The aim is to find the share of Ge replaced by Si that gives GeC (rock salt) a mean nearest-neighbour distance of 2.11 Å, to within 0.01 Å. Runs with PBE in GPAW settle the question. Runs are available only at the following settings: 0, 25, 50, 75 and 100 %.

The first run, at 25 %, gives 2.15 Å.
Since the result lies above the target and one run says nothing about the trend, a second run is made at 75 %. It yields 2.08 Å.
From a straight line through the two latest results, the target should be reached at roughly 54 %. At 50 %, the nearest setting available, the result is 2.12 Å.
That is within the tolerance of the target, so the search ends after three runs in total.